For Au5Sn (R32), which pressure gives a density of 16.6 g/cm³? A result within 0.1 g/cm³ counts. We find out with HSE06 in the unnamed plane-wave code. Pick from 0, 5, 10, 15 and 20 GPa. Those are the only settings we can run.

Our first setting is 20 GPa. It gives 18.6 g/cm³. With the value too high, we look to what we know: pressure raises the density. This points to 15 GPa, which gives 18.2 g/cm³. A straight line through the last two points meets the target at roughly -5.0 GPa. So we try 0 GPa next. The result is 16.6 g/cm³. That is within the tolerance, so the search stops here.

Below is a list of every run just described, kept in the order they were carried out.

```
pressure (GPa),density (g/cm³)
20,18.6
15,18.2
0,16.6
```